At what strain along [0001] under uniaxial stress is the minimum direct gap of GaBP2 (P3m1) equal to 0.907 eV, within 0.010 eV? PBE calculations in Quantum ESPRESSO 7.5 give the answer. The available settings are -2, -1, 0, +1 and +2 %, and no others can be run.

A run at +2 % yields 1.061 eV. Starting at the extreme setting left a value that is too high. Every remaining setting lies on one side. The next run uses 0 % and gives 0.964 eV. A straight line through the last two runs reaches the target at about -1.2 %. The nearest available setting is -1 %, which gives 0.912 eV. Close enough to the target. Search finished after three runs.